# The bulk modulus of crystals that contain cadmium: a search for a given value

This search aimed to find, among 13 crystals that contain cadmium, one whose bulk modulus came within 3.00 GPa of 99.34 GPa. Each candidate was calculated in turn with CHGNet 0.3.0 using the chgnet package. For each candidate, the volume per atom from earlier calculations is collected in the table below.

| candidate | volume per atom (Å³) |
|---|---|
| MgCd2HgO4 (R3m) | 16.3 |
| Mg3CdO4 (Pm) | 13.5 |
| Cd2SeS (P-4m2) | 28.0 |
| Cd3Pd (Cu3Au type) | 19.3 |
| CdAg (WC type) | 19.6 |
| CdS (zinc blende) | 26.2 |
| CdNiO2 (R-3m) | 11.5 |
| Ti2CdNiO6 (R3) | 11.2 |
| BaCd2As2 (P-3m1) | 28.9 |
| CdCo2O3 (Cm) | 13.7 |
| CdSe (zinc blende) | 29.9 |
| SrCdO2 (P4/mmm) | 16.2 |
| BaCd2Sb2 (P-3m1) | 33.7 |

Among crystals that contain cadmium, earlier results had shown that a larger volume per atom was mostly accompanied by a lower bulk modulus. I used this to choose the next candidate.

The first candidate was Cd3Pd, whose bulk modulus came out as 84.33 GPa. The result was too low. A candidate with a smaller volume per atom was therefore chosen, SrCdO2 at 16.2 Å³, and it gave 90.74 GPa. A linear estimate from the last two results put the target near a volume per atom of 12.0 Å³. The closest remaining candidate was CdNiO2 (11.5 Å³), which gave 117.63 GPa. A straight line through the last two results placed the target at a volume per atom of about 14.7 Å³. Of the remaining candidates, CdCo2O3 came nearest, with 13.7 Å³, and gave 89.54 GPa. A straight line through the last two results gave about 12.9 Å³ for the volume per atom at the target. The candidate left closest to this was Mg3CdO4, at 13.5 Å³, and it gave 100.23 GPa. The search therefore ended with this crystal, which came within the tolerance of the target.